The task is to pick out, from 14 crystals of space group Imm2, one that has a minimum direct gap of 0.69 eV within 0.09 eV. We calculate the minimum direct gap for a single candidate at a time with r2SCAN, run in the unnamed code.

Earlier calculations have already provided the volume per atom for every candidate, as shown in the table below.

\begin{tabular}{lr}
\hline
candidate & volume per atom (Å³) \\
\hline
Al5AsP4 & 20.996 \\
Y2Sc2Ga2InN7 & 12.002 \\
BaTi2PbO6 & 12.833 \\
YScInN3 & 12.917 \\
BaSrZr2O6 & 14.404 \\
AlIn2SbP2 & 26.761 \\
TiSiGeSnO8 & 9.873 \\
Zn2CdWO6 & 14.997 \\
Al2InAs3 & 24.555 \\
MgCdHg3S5 & 25.183 \\
AlIn2As3 & 26.428 \\
HfSiGeSnO8 & 10.403 \\
AlGa2N3 & 11.049 \\
Ga5Sb2As3 & 25.066 \\
\hline
\end{tabular}

We can let earlier results guide the search. Among crystals of space group Imm2, those with a larger volume per atom have mostly shown a smaller minimum direct gap. We begin with HfSiGeSnO8, whose minimum direct gap comes out as 2.76 eV. The result is too high. Following our rule, we turn to Al2InAs3, which has a larger volume per atom of 24.555 Å³, and obtain 1.63 eV. This is too high, so we next try a crystal with a larger volume per atom: AlIn2SbP2, whose volume per atom is 26.761 Å³. It gives 0.70 eV. Since this result falls within the tolerance, we have found the crystal that matches 0.69 eV, after three runs.